# Screening films that contain indium for a given surface energy

Which of 10 films that contain indium has a surface energy of 0.8 J/m², within 0.1 J/m²? Candidates are calculated one at a time with SevenNet-l3i5 in SevenNet.

Earlier calculations provide the mean nearest-neighbour distance for all candidates, as listed below.

| candidate | crystal structure | film | mean nearest-neighbour distance (Å) |
|---|---|---|---|
| ZnAlInO4(11-20) | R3m | 8.2 Å | 1.925 |
| AlGaInN3(100) | P2_1 | 9.8 Å | 1.938 |
| Y2ScInN4(11-20) | R-3m | 6.7 Å | 2.164 |
| In2AsP(11-20) | R3m | 4.2 Å | 2.567 |
| Sc3In2N5(110) | I4/mmm | 4.5 Å | 2.187 |
| AlGaIn2P4(010) | Cm | 4.0 Å | 2.378 |
| AlIn2SbAs2(100) | Imm2 | 6.5 Å | 2.621 |
| AlIn2N3(100) | Cmc2_1 | 15.3 Å | 1.987 |
| Ga4InAs5(100) | Imm2 | 4.1 Å | 2.444 |
| InAlN2(11-20) | P3m1 | 8.3 Å | 1.934 |

Earlier results for films that contain indium show that those with a larger mean nearest-neighbour distance mostly have a lower surface energy. This was used to guide the choice.

InAlN2(11-20) is calculated first. Its surface energy is 1.2 J/m². Because the result is too high, Sc3In2N5(110) is calculated next, as its mean nearest-neighbour distance of 2.187 Å is larger. It gives 0.8 J/m². The result matches the target of 0.8 J/m², so this is the crystal sought. The search took two runs.